The aim is to find the biaxial strain in the (11-20) plane at which ZnCd3Se2S2 (R3m) has a strain normal to the plane of 1.4 %, to within 0.3 %. Each run uses PET-OMat-S in UPET. Calculations are available only at -3, -1.5, +1.5 and +3 %.

At -3 %, the starting point, the result is 3.1 %. So far the result is too high. It is known that a crystal that is stretched in a plane usually gets thinner across it. The search therefore moves to +1.5 %, which gives -1.3 %.

A linear estimate from the last two results puts the target near -1.3 %. The closest setting available, -1.5 %, gives 1.5 %. The search ends here, after three runs. The result is within the tolerance.